**Solution: a crystal among crystals of space group I4_1/a with a set elastic constant C13**

We search 11 crystals of space group I4_1/a for an elastic constant C13 of 30.6 GPa, allowing 4.0 GPa. The candidates are calculated one after another with PET-OMAD-S, using UPET.

The volume per atom of the candidates, from earlier calculations, is as follows.

| candidate | volume per atom (Å³) |
|---|---|
| BiSbO4 | 13.50 |
| VAlO4 | 10.18 |
| GeSnO4 | 10.37 |
| CaMoO4 | 12.76 |
| WPbSe4 | 27.88 |
| SrWS4 | 25.07 |
| NaIO4 | 14.45 |
| WPbO4 | 14.85 |
| WAsSe4 | 21.32 |
| ZrSiO4 | 9.77 |
| ZrGeO4 | 10.39 |

Earlier results for crystals of space group I4_1/a show that those with a larger volume per atom mostly have a lower elastic constant C13. This guides the choice.

The first candidate is WPbO4, with an elastic constant C13 of 49.9 GPa. This is too high, so the next candidate should have a larger volume per atom: WAsSe4, with 21.32 Å³. It gives 70.8 GPa. This runs against the rule of thumb: WAsSe4 takes us further from the target. Other factors besides the volume per atom play a part, so the search goes on. Since the value is too high, we choose WPbSe4, whose volume per atom is larger, at 27.88 Å³. Its result is 29.5 GPa. Its value matches the target of 30.6 GPa within the tolerance, and the search stops after three runs.